## Identification of a crystal of prescribed minimum direct gap among crystals that contain germanium

Calculations with rSCAN in GPAW 26.7.0 were performed for one candidate at a time, in order to identify among 12 crystals that contain germanium one whose minimum direct gap is 2.152 eV, within 0.100 eV. Prior to these calculations, the structures were relaxed with PBEsol.

For all candidates, the mean atomic mass is known in advance, as listed below.

| candidate | structure | mean atomic mass (u) |
|---|---|---|
| CsGeBr3 | R3m | 89.05 |
| GeO2 | P3_221 | 34.88 |
| WGe3Pb3O12 | R3 | 63.96 |
| HfSiGeO6 | P2 | 41.69 |
| GeS2 | I-42d | 45.58 |
| SiGe | zinc blende | 50.36 |
| SiGeSnO6 | P2 | 35.05 |
| Hf3GeO8 | Pmmm | 61.34 |
| GeO2 | I4_1/amd | 34.88 |
| CsGeCl3 | R3m | 62.38 |
| GeO2 | P3_121 | 34.88 |
| Si3Ge2SnN8 | C2 | 32.88 |

The selection was guided by earlier results for crystals that contain germanium, in which a higher mean atomic mass is mostly accompanied by a smaller minimum direct gap.

1. First, GeO2 (I4_1/amd) was calculated, yielding a minimum direct gap of 3.562 eV.
2. As the value exceeded the target, SiGe, whose mean atomic mass is higher at 50.36 u, was calculated next and gave 2.167 eV.

This crystal was therefore identified as the one sought, after two runs.